## Tuning the in-plane stress of Al4NiPt2Ru (Cmmm) by biaxial strain in the (010) plane

At which biaxial strain in the (010) plane does the in-plane stress of Al4NiPt2Ru (Cmmm) reach 1.32 GPa, within 0.20 GPa? PBEsol calculations in GPAW answer this. The entries for this crystal cover -2, -1, +1 and +2 % and no other settings.

At +2 %, the starting point, the result is 1.71 GPa. So far the value is too high. It is known that more stretching needs more tensile stress. Accordingly +1 % is tried next and yields 1.30 GPa. This value is close enough to 1.32 GPa, so no further runs are needed. Total: two runs.